# Biaxial strain in the (010) plane needed for a given volume per atom in NiCu2Pt (C2/m)

At which biaxial strain in the (010) plane does NiCu2Pt (C2/m) reach a volume per atom of 12.4 Å³, within 0.1 Å³? Runs with PBE in Quantum ESPRESSO answer this. Runs are possible only at -1.5, 0, +1.5 and +3 %.

Run 1: 0 %, result 12.7 Å³. Current result: too high. Because stretching a crystal usually gives it more volume, -1.5 % is the setting to try next. The run gives 12.4 Å³. The target is met within tolerance after two runs. No further runs.